# Screening crystals that contain silver by Fermi velocity

Our target is a Fermi velocity of 3.4 ×10⁵ m/s, with a tolerance of 0.3 ×10⁵ m/s, somewhere among 11 crystals that contain silver. We calculate the candidates one by one with RPBE in GPAW. Earlier calculations have already provided the mean nearest-neighbour distance of these candidates. They are listed here.

| candidate | mean nearest-neighbour distance (Å) |
|---|---|
| AgPd2Sn (F-43m) | 2.8495 |
| Ni2AgSn (F-43m) | 2.7207 |
| InAg2Au (P3m1) | 2.9739 |
| AgAu2Sn (F-43m) | 2.9853 |
| Cu2AgSn (P-6m2) | 2.6078 |
| Co2AgSn (F-43m) | 2.7324 |
| AgHgO (half-Heusler) | 2.6015 |
| LiAg2 (P-3m1) | 2.8206 |
| TiAlAgRu (I-4m2) | 2.6923 |
| AgW (CsCl type) | 2.8003 |
| AgMo (CsCl type) | 2.8066 |

The search is guided by a trend seen in earlier results for crystals that contain silver. Those with a larger mean nearest-neighbour distance mostly also have a higher Fermi velocity.

We start with InAg2Au, which gives 10.8 ×10⁵ m/s. That is too high, so the next candidate has a smaller mean nearest-neighbour distance: TiAlAgRu, with 2.6923 Å. It gives 3.3 ×10⁵ m/s. This is the crystal the search was looking for.